We look for the strain along [100] under uniaxial stress at which Al4InSbAs4 (Imm2) has a mean nearest-neighbour distance of 2.5134 Å, within 0.0009 Å, using MACE-MPA-0 calculations in MACE 0.3.16. Calculations are available only at the following settings: -2.4, -1.2, 0, +1.2 and +2.4 %.

The first run, at 0 %, gives 2.5243 Å. The value so far is too high. Since stretching a crystal usually moves its atoms apart, the next run moves to −1.2 %, which gives 2.5192 Å.

The linear estimate from the last two runs is about −2.6 %. We take −2.4 %, the nearest setting available, and obtain 2.5132 Å. The search is complete, since the result now meets the target of 2.5134 Å within the tolerance. It used three runs.